# Selecting from films that contain copper a crystal with a required ionisation energy

Out of 10 films that contain copper, I looked for one with an ionisation energy of 5.597 eV, within 0.030 eV. Each candidate was calculated in turn using LDA in GPAW. Prior to the calculations reported here, each structure was relaxed with PBEsol.

For each of the candidates, the band gap is known from previous calculations. These values are given below.

| candidate | crystal structure | film | band gap (eV) |
|---|---|---|---|
| Cu2O(111) | Pn-3m | 4.9 Å | 0.8 |
| Li3Cu2I5(110) | – | 10 Å, Cu at the surface | 1.5 |
| LiCuBr2(100) | Pmn2_1 | 4.0 Å | 2.3 |
| AlCuSe2(110) | I-42d | 7.9 Å | 1.3 |
| CuAgS(100) | Cmcm | 3.9 Å | 2.4 |
| MgCu2O3(100) | Pmmn | 8.0 Å | 0.2 |
| InCuSe2(11-20) | R3m | 8.2 Å | 0.3 |
| CuInS2(110) | I-42d | 3.9 Å | 1.4 |
| GaCuSe2(110) | I-42d | 4.0 Å | 1.8 |
| GaCuS2(11-20) | P3m1 | 3.7 Å | 2.0 |

The choice of candidates was guided by earlier results for films that contain copper, in which a larger band gap is mostly accompanied by a higher ionisation energy.

1. I began with InCuSe2(11-20), which gives 5.074 eV.
2. The result falls short of the target, so AlCuSe2(110) was chosen for its larger band gap (1.3 eV). It gives 5.595 eV.

The result is within the tolerance of the target, which means this is the crystal being looked for. The search took two runs.